The question addressed here is at which biaxial strain in the (0001) plane the strain normal to the plane of AgAu2Sn (P-6m2) comes to -0.825 %, allowing a deviation of 0.200 %. Calculations with PET-OMAD-S, run in UPET, are used to answer it. The settings available for runs are -2, -1, +1 and +2 %, and each run uses exactly one of them.

A first calculation at -2 % returns 2.260 %. The value so far was too high, and since a crystal that is stretched in a plane usually gets thinner across it, the search moved to +1 %, which gave -0.899 %. As this lies within the tolerance of the target, the search ended at this point.